The aim is to find, among 14 crystals that contain copper, one with a density of 3.439 g/cm³ ± 0.200 g/cm³. Candidates are calculated one by one with PBE in the unnamed code.

For each candidate, the mean atomic mass is known in advance. The values are:

| candidate | mean atomic mass (u) |
|---|---|
| Sc3Cu (I4/mmm) | 49.60 |
| CuPd2F (I4/mmm) | 73.85 |
| Mn3Cu (Cu3Au type) | 57.09 |
| Cu5Sn (P4/mmm) | 72.74 |
| Mg3TiCu4 (P4/mmm) | 46.87 |
| Sr3CuH2 (P6/mmm) | 54.74 |
| In3Cu (ReO3 type) | 102.00 |
| Mg6CuC (Amm2) | 27.67 |
| CuI (CsCl type) | 95.22 |
| CuMo2 (P6/mmm) | 85.15 |
| Cu3Sn2 (P6/mmm) | 85.61 |
| AlCu5 (P-3m1) | 57.45 |
| Al5Cu (P4/mmm) | 33.08 |
| MnInCu (P4/mmm) | 77.77 |

Earlier data on crystals that contain copper show a trend. A higher mean atomic mass mostly comes with a higher density. First candidate: MnInCu. Result: 5.666 g/cm³. Too high. Next is Sr3CuH2, whose mean atomic mass is lower at 54.74 u. The result is 3.577 g/cm³. That is within the tolerance, so this crystal is the one sought. The search took two runs.